### Finding the biaxial strain in the (001) plane that gives Cu2HgSnSe4 (I-42m) its wanted strain normal to the plane

This search asks at which biaxial strain in the (001) plane Cu2HgSnSe4 (I-42m) reaches a strain normal to the plane of -1.509 %, within 0.300 %. UPET with PET-OMat-S supplies the values. Only the settings -2, -1, +1 and +2 % are available for a run, and the search stays within them.

A first run at -1 % returns 1.341 %. The current result is too high. Since a crystal that is stretched in a plane usually gets thinner across it, the next run moves to +1 %, which gives -1.432 %. The search ends here, since the result matches -1.509 % within the tolerance.